This entry searches 9 crystals of space group Cm for a maximum zone-centre phonon frequency without LO shift of 494.14 cm⁻¹ within 30.00 cm⁻¹. Each candidate is calculated in turn with SevenNet-l3i5 in SevenNet.

For each candidate, the volume per atom is known from earlier calculations:

| candidate | volume per atom (Å³) |
|---|---|
| ZrHf3Si8 | 16.52 |
| MgCd2Cu2HgO6 | 14.46 |
| Al2SiGeO7 | 10.75 |
| YAlGa4N6 | 12.49 |
| Ga2In3Sb3As2 | 30.97 |
| ScZn2Al3O8 | 10.57 |
| MgZnCd3Te5 | 34.59 |
| In2SiGeO7 | 12.91 |
| Ga2SiGeO7 | 11.43 |

Among crystals of space group Cm, a larger volume per atom has mostly gone with a lower maximum zone-centre phonon frequency without LO shift in earlier results. The choice of the next candidate relies on this, within crystals of space group Cm only. The search begins with Ga2SiGeO7, whose maximum zone-centre phonon frequency without LO shift comes out at 1007.67 cm⁻¹. The result exceeds the target. Next is Ga2In3Sb3As2, whose volume per atom is larger at 30.97 Å³, and it gives 206.95 cm⁻¹. Below target, so a smaller volume per atom is needed. ZrHf3Si8, at 16.52 Å³, gives 403.22 cm⁻¹. The result falls short of the target. Next is MgCd2Cu2HgO6, whose volume per atom is smaller at 14.46 Å³, and it gives 483.63 cm⁻¹. The value lies within the tolerance, so this crystal is the answer to the search.